Target: a density of 3.69 g/cm³ for C (diamond), within 0.01 g/cm³. The setting varied is biaxial strain in the (001) plane, and each run uses PBEsol in VASP. No settings other than -2.25, -1.5, -0.75 and 0 % are available for calculation.

A first run at 0 % yields 3.55 g/cm³. Because stretching a crystal usually lowers its density, a value that is too low points towards -0.75 %. That setting yields 3.59 g/cm³. By a linear estimate the target lies at about -2.62 %. The nearest setting is -2.25 %, and it returns 3.69 g/cm³. That is close enough to 3.69 g/cm³, and the search finishes here.

The table below gives every run, in chronological order.

```
strain (%)  density (g/cm³)
0                      3.55
-0.75                  3.59
-2.25                  3.69
```